I looked for the strain along [11-20] under uniaxial stress at which the volume per atom of Ti6AlSiC4 (P-6m2) hits 12.196 Å³ (tolerance 0.010 Å³), using PBE in VASP 6.6.1. Runs are only available at -3, -2, -1 and 0 %.

Starting at 0 %: 12.421 Å³. The value is too high, and since stretching a crystal usually gives it more volume, the next run uses -1 %. It gives 12.346 Å³. Drawing a straight line through the last two results gives about -3.0 %. At -3 %, the closest setting, the result is 12.195 Å³. That meets the target of 12.196 Å³ within the tolerance, so no further runs are needed.